## The bulk modulus of crystals of space group Immm that contain nitrogen: a screening for a target value

Out of 13 crystals of space group Immm that contain nitrogen, one is sought whose bulk modulus equals 296.66 GPa within 6.00 GPa. The bulk modulus is computed candidate by candidate with MACE-MPA-0 in MACE. The starting point is the mean nearest-neighbour distance of each candidate, taken from earlier calculations. The table lists them.

| candidate | mean nearest-neighbour distance (Å) |
|---|---|
| ZrTi4N5 | 2.128 |
| Y3In2N5 | 2.381 |
| Hf3CN2 | 2.266 |
| Sc2InN3 | 2.246 |
| Sc3Al2N5 | 2.130 |
| Y2ScIn2N5 | 2.342 |
| Ti2MoN3 | 2.105 |
| La3Si2N3O4 | 2.113 |
| ZrTi2N3 | 2.144 |
| Sc2AlN3 | 2.135 |
| Ti2NbN3 | 2.112 |
| HfTi2CN2 | 2.176 |
| Sc3S2N | 2.390 |

Earlier results for crystals of space group Immm that contain nitrogen show that the mean nearest-neighbour distance and the bulk modulus mostly move in opposite directions. This trend guides the choice of candidates. First, Y3In2N5 is examined. Its bulk modulus is 153.34 GPa. The value falls short of the target, so the search moves to a smaller mean nearest-neighbour distance. The next candidate, Sc3Al2N5, has 2.130 Å. It yields 218.26 GPa. Since the result is too low, a candidate with a smaller mean nearest-neighbour distance is chosen. Ti2MoN3 has a mean nearest-neighbour distance of 2.105 Å and gives 291.34 GPa. This crystal meets the target of 296.66 GPa within the tolerance. Three runs were needed in total.